For LaLuAl2O6 (I-42m), the biaxial strain in the (001) plane is varied until the strain normal to the plane is within 0.10 % of 0.56 %. All runs use PET-OMat-S in UPET 0.3.1. Calculations are available only at -1.5, -0.75, +0.75 and +1.5 %.

The search starts at +1.5 %, which gives −1.08 %. Value so far: too low. Physically, a crystal that is stretched in a plane usually gets thinner across it. The search therefore moves to −0.75 %, with the result 0.57 %.

That lies within the tolerance, so no further runs are made. An exact value of 0.56 % corresponds, by interpolation, to about −0.736 %.